We search 14 films with (010) faces for an ionisation energy of 6.88 eV. The tolerance is 0.20 eV. Candidates are calculated one at a time with PBEsol in SIESTA 5.4.2. The atomic positions and cells had already been relaxed with PBE. The band gap of every candidate is known from earlier calculations. Here they are.

| candidate | crystal structure | film | band gap (eV) |
|---|---|---|---|
| Al2GaIn2P5(010) | Cm | 6.0 Å | 0.58 |
| YScInN3(010) | Imm2 | 4.7 Å | 1.43 |
| SiGeO4(010) | Cmmm | 6.2 Å | 2.17 |
| Ge2BiSbTe5(010) | Cm | 12.3 Å | 0.67 |
| Si2GeSnC2(010) | Cm | 3.5 Å | 1.22 |
| AlIn4SbP4(010) | Cm | 6.3 Å | 0.58 |
| ZrTiO4(010) | P2_12_12 | 5.1 Å | 2.87 |
| TiO2(010) | Pbca | 4.6 Å | 3.32 |
| Al2Ga3SbAs4(010) | Imm2 | 8.3 Å | 0.84 |
| SiGe(010) | Imm2 | 17.8 Å, H-capped | 0.84 |
| Mg3CdO4(010) | C2/m | 6.2 Å | 0.93 |
| Ca4TeCI2(010) | C2/m | 10.4 Å | 0.72 |
| TiSiO4(010) | Cmmm | 12.7 Å | 1.06 |
| Ag2GeS3(010) | Cmc2_1 | 3.5 Å | 1.67 |

Earlier results for films with (010) faces show a trend. Those with a larger band gap mostly have a higher ionisation energy. We use this to guide the choice.

The first candidate is SiGeO4(010). Its ionisation energy comes out as 8.03 eV. The result is too high. YScInN3(010) has a smaller band gap, namely 1.43 eV. It comes out at 3.74 eV. The linear estimate from the last two results is a band gap of about 1.97 eV. Among the remaining candidates, Ag2GeS3(010) is nearest, with 1.67 eV. The result is 5.42 eV. The search ends here without a match. From the results so far and the rule that guided the search, the wanted crystal should have a band gap between 1.67 eV and 2.17 eV. None of the untried candidates has a band gap in that range. The closest result was that of SiGeO4(010), at 8.03 eV.